Using WC in FLEUR, I searched for the biaxial strain in the (010) plane at which Al2CoNi (P2/m) has a maximum atomic spin moment of 0.485 μB, to within 0.010 μB. I used structures relaxed with PBEsol as input for these calculations. The available runs cover -1.5, -0.75, 0, +0.75 and +1.5 % and nothing in between.

The first run, at +1.5 %, gives 0.736 μB. My first run used a setting at one end of the available range, and the value came out too high. That left only the settings on one side. I ran +0.75 % next, and it gave 0.666 μB. A straight line through the last two runs reaches the target at about -1.19 %. The nearest setting available is -1.5 %, which gives 0.487 μB. This lies close enough to the target of 0.485 μB, and I stopped after three runs.

For reference, here are all the runs from this entry, in the order they were made.

```
strain (%)  max. spin moment of an atom (μB)
1.5                                    0.736
0.75                                   0.666
-1.5                                   0.487
```